The aim is to determine at which strain along [11-20] under uniaxial stress the minimum direct gap of Si (P6_3/mmc) reaches 1.130 eV, within 0.020 eV. This is addressed with calculations at the rSCAN level in GPAW. Calculations are available only at 0, +0.8, +1.6 and +2.4 %.

Starting at +0.8 %, the calculation gives 1.250 eV.

The value lies above the target, but with only one point the direction in which to proceed is undetermined. A run at 0 % gives 1.356 eV.

A straight line through the two most recent results suggests the target near +1.71 %. The closest available setting is at +1.6 %, and there the value is 1.136 eV.

The result meets the target of 1.130 eV within the tolerance, so the search stops after three runs.